Which of 15 films that contain aluminium has an ionisation energy of 4.859 eV, within 0.080 eV? The ionisation energy is calculated with PBEsol+D3 in SIESTA, one candidate at a time. The calculations use structures relaxed previously with PBE.

Previous calculations provide the band gap for each candidate, shown in the table.

```
candidate,crystal structure,film,band gap (eV)
Al2O3(001),C2/m,16.5 Å,2.712
LaAlO3(100),I4/mcm,5.4 Å,3.721
AlGa5N6(10-10),P31m,14.4 Å,1.988
AlInAsP(11-20),R3m,8.2 Å,1.337
AlGa2SbAs2(010),Cm,8.4 Å,0.972
AlIn2P3(11-20),P3m1,8.2 Å,1.424
GaAlSb2(11-20),R3m,11.0 Å,0.592
AlGa2AsP2(11-20),P3m1,7.9 Å,1.198
Al2InSb3(11-20),P3m1,6.7 Å,0.168
AlN(110),zinc blende,7.8 Å,2.281
InAlN2(11-20),P3m1,5.0 Å,0.684
AlGa4Sb5(11-20),R3m,4.4 Å,1.110
AlAs(110),zinc blende,4.1 Å,1.968
AlGaO3(11-20),R3c,7.4 Å,2.088
AlSb(110),zinc blende,11.0 Å,0.528
```

Earlier results for films that contain aluminium show that those with a larger band gap mostly have a higher ionisation energy. This guides the choice of candidates.

We start with AlIn2P3(11-20) and obtain 5.371 eV.

The value exceeds the target, so the next candidate has a smaller band gap. GaAlSb2(11-20), at 0.592 eV, gives 4.593 eV.

A straight line through the last two results gives a target band gap of about 0.876 eV. AlGa2SbAs2(010), at 0.972 eV, is the closest one left and yields 4.869 eV.

That is the crystal sought. Search complete after three runs.